Volume per atom of NbMoN2 (P6_3/mmc) as a function of biaxial strain in the (0001) plane

The question considered here is at which biaxial strain in the (0001) plane the volume per atom of NbMoN2 (P6_3/mmc) reaches 10.31 Å³, to within 0.05 Å³. It is answered by calculations with PET-OMAD-S in UPET 0.3.1. It should be understood that results can be obtained solely at -3, -1.5, 0, +1.5 and +3 %.

At 0 %, the starting point, the result is 10.19 Å³.

The next run uses +1.5 % and gives 10.42 Å³. This setting was chosen because the value so far was too low, and stretching a crystal usually gives it more volume. Although the target of 10.31 Å³ is enclosed by the results for 0 % and +1.5 %, two neighbouring settings, both miss the tolerance. The best available setting is therefore +1.5 %, with 10.42 Å³. By linear interpolation, the target would be reached at about +0.8 %.